Problem: at which thickness of a film with (010) faces does the ionisation energy of Ga3AlAs4 (Cm) reach 5.31 eV, to within 0.02 eV? This is answered by calculations with PBEsol in VASP. The crystal structures had previously been relaxed with PBE. We may carry out runs at 4.1, 6.1, 8.1 and 10.2 Å and at no intermediate or additional settings.

At 6.1 Å the result is 5.38 eV.

Too high, but the direction cannot be judged from one point. A second run at 4.1 Å gives 5.61 eV.

Wrong direction. The next run is on the other side, at 8.1 Å, and gives 5.30 eV.

This falls within the tolerance, which ends the search.